### Locating, among crystals of three elements, a crystal of given longitudinal speed of sound

The question here is which of 13 crystals of three elements has a longitudinal speed of sound of 6.4 km/s, to within 0.2 km/s. I calculated the longitudinal speed of sound of the candidates one after another with MACE-MPA-0, using MACE.

Table 1 lists the mean nearest-neighbour distance of each candidate, taken from earlier calculations.

| candidate | structure | mean nearest-neighbour distance (Å) |
|---|---|---|
| Al3GaPt2 | Pn-3m | 2.5762 |
| Ni3Ag3Sn2 | P4mm | 2.6912 |
| Au3Pd5Sn8 | Pm | 2.7725 |
| ZnPt5Si | P4/mmm | 2.5475 |
| VNi3Si4 | Pm | 2.3393 |
| FeNi2Pd | I4/mmm | 2.5994 |
| ScNbC2 | P4/mmm | 2.2716 |
| PdPt3Si8 | C2/m | 2.4002 |
| MgHfO3 | R3c | 2.0455 |
| Co2Cu2Ag | C2/m | 2.5136 |
| Ge5SnN8 | R-3m | 1.9678 |
| OsTeSe | Pmn2_1 | 2.5335 |
| TaNb4N5 | Amm2 | 2.2260 |

Within crystals of three elements, earlier calculations show that the longitudinal speed of sound mostly moves against the mean nearest-neighbour distance, such that a larger mean nearest-neighbour distance means a lower longitudinal speed of sound. The search followed this trend. I began with ZnPt5Si and found a longitudinal speed of sound of 4.1 km/s. The result lies below the target, which calls for a smaller mean nearest-neighbour distance. I took ScNbC2, at 2.2716 Å, and its calculation gave 8.8 km/s. A straight line through the last two results puts the target at a mean nearest-neighbour distance of about 2.4125 Å. Of the remaining candidates, PdPt3Si8 comes closest, at 2.4002 Å, and it gave 5.6 km/s. A linear estimate from the last two results places the target near a mean nearest-neighbour distance of 2.3680 Å. The nearest remaining candidate is VNi3Si4, with 2.3393 Å, which gave 6.3 km/s. The crystal thus meets the criterion, and the search was complete after four runs.